The question here is which biaxial strain in the (001) plane brings the in-plane stress of FeNi2MoP2 (Amm2) to 4.82 GPa within 0.60 GPa, and we address it with PBEsol in VASP 6.6.1. Because the runs could be performed only at -2, -1, +1 and +2 %, the search for the wanted value is restricted to these settings.

The first run, at +1 %, gives 3.26 GPa. The value so far was too low. Because more stretching needs more tensile stress, the next run used +2 %, which gave 6.23 GPa. No setting reached the target. The neighbouring settings +1 % and +2 % bracket 4.82 GPa, but neither result falls within the tolerance. The closer of the two is +2 %, at 6.23 GPa, and a straight line between the two results reaches the target at about +1.5 %.